# Screening crystals of space group P31m for a desired estimated Vickers hardness

This search covers 9 crystals of space group P31m. The target is an estimated Vickers hardness of 2.1 GPa, within 0.1 GPa, calculated with SevenNet-0 in SevenNet for one candidate at a time. For each candidate, previous calculations provide the volume per atom, as shown below.

```
candidate,volume per atom (Å³)
Al3In3Sb2As3P,28.0
Al3GaIn2P6,22.5
Al3In3SbAs3P2,26.3
GaIn5As2N4,19.0
Al5GaAs2N4,14.5
In6SbAs2P3,28.9
Al3GaIn2P5N,20.4
In6Sb2AsP3,30.2
Al5GaAs3P3,22.2
```

Previous calculations on crystals of space group P31m show a tendency for the estimated Vickers hardness to be lower when the volume per atom is larger, and this informs the selection.

The calculation for Al3In3SbAs3P2, the first candidate, gives an estimated Vickers hardness of 3.4 GPa.

This is too high, so a crystal with a larger volume per atom is taken next: In6Sb2AsP3, whose volume per atom is 30.2 Å³. It gives 2.1 GPa.

This lies within the tolerance of the target, and the crystal is the one looked for. The search ends after two runs.